The biaxial strain in its plane at which Zr3Hf2S10 (single layer) reaches the wanted minimum direct gap

For Zr3Hf2S10 (single layer), we want a minimum direct gap of 1.488 eV (within 0.030 eV) and ask which biaxial strain in its plane gives it. Calculations with PBE in CP2K were used to find out. Only the settings -2.4, -1.2, 0, +1.2 and +2.4 % were possible for the runs.

The first run, at -1.2 %, gives 1.105 eV. Since this is too low and we do not yet know which way the value changes, we also ran -2.4 %, which gives 0.957 eV. A linear estimate based on the last two runs gives about +1.9 %. We ran +2.4 %, as close to that as possible, and obtained 1.484 eV. This is close enough to 1.488 eV, and we are done after three runs.